Finding the pressure that gives TiVMoN3 (P3m1) a chosen lattice parameter a

This example asks at which pressure the lattice parameter a of TiVMoN3 (P3m1) equals 2.9137 Å, to within 0.0009 Å. We answer it by calculations in VASP with PBEsol. Calculations are available only at the following settings: 0, 2, 4 and 6 GPa.

The search begins at 0 GPa, where the result is 2.9200 Å. The value so far is too high. Since pressure usually shortens the lattice parameters, the next setting should lie on the side this indicates, so we try 4 GPa. It gives 2.9083 Å. Taking the last two runs and joining them with a straight line, we expect the target at roughly 2.2 GPa. The closest available setting, 2 GPa, gives 2.9140 Å. With 2.9140 Å at 2 GPa, the target of 2.9137 Å is reached, after three runs in all.